We want a crystal with a band gap of 1.56 eV, to within 0.07 eV, from a list of 8 crystals that contain oxygen. The calculations, with r2SCAN in VASP 6.6.1, go one candidate at a time.

For each of the candidates, the formation energy is known from previous calculations:

| candidate | structure | formation energy (eV/atom) |
|---|---|---|
| SrCaGaSbO6 | I-4 | −2.506 |
| Ba3GaPO7 | P6_3mc | −2.841 |
| LaScO3 | C2/m | −3.781 |
| Mg3Zn2CdO6 | Cm | −2.197 |
| Ca4PdO6 | R-3c | −2.574 |
| TiRuPb2O6 | I4/m | −1.875 |
| Zn6Al3GaO12 | Cm | −2.212 |
| BaSrZrTiO6 | P4mm | −3.532 |

The choice of candidates is guided by what earlier results show for crystals that contain oxygen: a higher formation energy usually comes with a smaller band gap. Starting with Ba3GaPO7, we find a band gap of 3.68 eV. To bring the value down toward the target, we take TiRuPb2O6, with a higher formation energy of −1.875 eV/atom. Its result is 0.00 eV. A straight line through the last two results puts the target at a formation energy of about −2.284 eV/atom. Of the candidates left, Zn6Al3GaO12 comes nearest (−2.212 eV/atom), and it gives 2.07 eV. A linear estimate from the two latest results suggests a formation energy of roughly −2.129 eV/atom. Among those not yet tried, Mg3Zn2CdO6 is nearest, with −2.197 eV/atom. Its result is 2.05 eV. No crystal turns up at the end of this search. What the calculations have shown, combined with the rule used to pick candidates, is that the right formation energy should fall between −2.197 eV/atom and −1.875 eV/atom. None of the candidates still untested has a value in that interval. Among the four runs carried out, Mg3Zn2CdO6 came nearest, at 2.05 eV.